Target volume per atom of ZnCd3Te3S (Amm2): search over share of Te replaced by Se

Sought: the share of Te replaced by Se that gives ZnCd3Te3S (Amm2) a volume per atom of 31.30 Å³, within 0.20 Å³. All runs were made with B3PW91 in VASP 6.6.1. No settings other than 0, 33.3, 66.7 and 100 % were considered in the calculations.

A first run is made at 100 %. It gives 26.73 Å³. The extreme setting used first gave too low a value. Consequently, only the settings on one side were left to be tried, and the run with 33.3 % followed, yielding 29.73 Å³.

The last step went the right way but not far enough, so 0 %, further on, is taken next. It gives 31.29 Å³. With 31.29 Å³ at 0 %, the target is reached. The search required three runs.